Among 9 indium-doped crystals, the aim was to find one whose maximum gap near the Fermi level is 4.2 eV, give or take 0.1 eV. Each candidate was calculated in turn with LDA, using VASP 6.6.1. Earlier calculations already give us the change in volume per atom for every candidate, listed here:

```
candidate  crystal structure                      defect  change in volume (%)
TiGeC2                P6_3mc  In-doped, cell of 32 atoms                 2.039
ZnCdSeS                 P3m1  In-doped, cell of 36 atoms                 1.067
AlGa2AsP2               P3m1  In-doped, cell of 24 atoms                 1.973
MgZn2CdO4                 Pm  In-doped, cell of 32 atoms                 0.340
Si2GeO6                   C2  In-doped, cell of 36 atoms                 2.851
Mg2ZnO3                 P3m1  In-doped, cell of 36 atoms                 2.532
MgGeN2                Pna2_1  In-doped, cell of 32 atoms                 2.650
ZnGeP2                 I-42d  In-doped, cell of 40 atoms                 1.444
Mg2SiGeO6                 R3  In-doped, cell of 40 atoms                 4.068
```

Within indium-doped crystals, earlier results point to a larger maximum gap near the Fermi level for those with a larger change in volume per atom in most cases, so I used that as a guide. First up was In-doped ZnGeP2, at 1.0 eV. The value falls short, which calls for a larger change in volume per atom. In-doped Mg2SiGeO6, with 4.068 %, gave 4.2 eV. This crystal fits the target, so no further candidates needed checking.